The task is to find, among 9 crystals that contain sulfur, a crystal with a minimum direct gap of 3.29 eV, to within 0.10 eV. Each candidate is calculated separately with HSE06@PBE in GPAW 26.7.0. The geometries used here come from earlier relaxations with PBEsol. For guidance we use the mean atomic mass, which is known for all candidates:

| candidate | structure | mean atomic mass (u) |
|---|---|---|
| NaLuS2 | R-3m | 65.52 |
| MgZn2S3 | Pmn2_1 | 41.87 |
| ZrSn3S8 | R-3m | 58.65 |
| CdSnSeS | R3m | 85.54 |
| Cd2HgSeS2 | Imm2 | 94.75 |
| YAlS3 | R-3c | 42.41 |
| ZrHf3S8 | P-42m | 73.60 |
| SnSeS | Imma | 76.58 |
| CaMgSO | R3m | 28.11 |

Earlier results for crystals that contain sulfur suggest a rule. Those with a higher mean atomic mass mostly show a smaller minimum direct gap, and this steers the choice.

For SnSeS, the first candidate, the calculation gives 0.97 eV. The result falls short of the target. We pick a crystal with a lower mean atomic mass, CaMgSO at 28.11 u, and obtain 3.30 eV. With this result the target of 3.29 eV is met, and the search among the crystals is complete.